We want the strain along [010] under uniaxial stress at which the band gap of Si4Ge5Sn (Cm) reaches 0.160 eV, within 0.004 eV. PBEsol calculations in GPAW 26.7.0 answer this. Only a fixed set of settings is available: -1.5, -0.75, 0, +0.75 and +1.5 %.

We start at 0 %. The result is 0.220 eV.

The value is too high. One run does not show which way to go, so we try −0.75 %. It gives 0.197 eV.

A straight line through the last two runs reaches the target at about −1.96 %. The nearest available setting is −1.5 %. It gives 0.159 eV.

That is close enough to 0.160 eV, and we stop here after three runs.